The search seeks, among 12 cadmium-doped crystals that contain silicon, one with a substitution energy of 2.68 eV to within 0.30 eV, calculating each candidate in turn with PET-OMat-S in UPET 0.3.1. For each candidate, the change in volume per atom from earlier calculations is as follows.

```
candidate    crystal structure                      defect  change in volume (%)
Sc2Si2O7                 Fd-3m  Cd-doped, cell of 44 atoms                   1.5
ZnCu2SiS4               Pmn2_1  Cd-doped, cell of 32 atoms                   1.6
CoSi2                 fluorite  Cd-doped, cell of 48 atoms                   3.1
La2CuAgSi2               P-6m2  Cd-doped, cell of 24 atoms                   0.7
TiSi                      Pnma  Cd-doped, cell of 32 atoms                   2.2
ZnSiO3                     R32  Cd-doped, cell of 40 atoms                   2.1
ReSi                     P2_13  Cd-doped, cell of 32 atoms                   1.2
CuAgHgSiSe4                I-4  Cd-doped, cell of 32 atoms                  −0.2
HfSiO4                I4_1/amd  Cd-doped, cell of 36 atoms                   2.0
ZnCu2SiSe4              Pmn2_1  Cd-doped, cell of 32 atoms                   1.5
MgGa2SiN4                I-42m  Cd-doped, cell of 40 atoms                   2.1
SrAl2Si2                 P-3m1  Cd-doped, cell of 30 atoms                   1.2
```

Among cadmium-doped crystals that contain silicon, a larger change in volume per atom has mostly gone with a higher substitution energy in earlier results. The choice of candidates follows this rule. The first candidate, Cd-doped SrAl2Si2, gives a substitution energy of 0.61 eV. To raise the result, Cd-doped ZnCu2SiS4, with a larger change in volume per atom of 1.6 %, is calculated next: 0.37 eV. The value for Cd-doped ZnCu2SiS4 runs against the expected trend, and change in volume per atom alone does not determine the outcome. To raise the result, Cd-doped ZnSiO3, with a larger change in volume per atom of 2.1 %, is calculated next: 1.51 eV. Since the value is too low, Cd-doped TiSi follows, with its larger change in volume per atom of 2.2 %. The result is 2.55 eV. This crystal is therefore the one sought, and the search ends.